This search looks for the pressure that gives Al2SbAs (P-4m2) a change in volume per atom of -1.7 %, within 0.2 %. All runs use PBEsol in VASP. Calculations can be done for 1, 2, 3 and 4 GPa and for no other settings.

The search starts at 2 GPa, which gives -3.0 %. This is too low. One run does not show which way to go, so a second run is made at 4 GPa. It gives -5.6 %. The last two points on a straight line give about 1.0 GPa for the target. The run goes to 1 GPa, the nearest option, and gives -1.6 %. The value is within the tolerance. The target was -1.7 %. Runs made: three runs.

The runs described so far are collected in the table below, first to last.

```
pressure (GPa)  change in volume (%)
2                               -3.0
4                               -5.6
1                               -1.6
```